For YSc2InN4 (P4mm), the pressure that brings the lattice parameter a to 3.304 Å within 0.002 Å was sought through calculations with PBE in VASP 6.6.1. Calculations can be performed only at the following settings: 0, 2.5, 5 and 7.5 GPa.

Initially, a value of 3.275 Å was obtained at 5 GPa.

Because pressure usually shortens the lattice parameters, a value that is too low indicates on which side the next setting should lie. Accordingly, 0 GPa was tried, with a result of 3.304 Å.

With this, the target was reached to within the tolerance after two runs in total.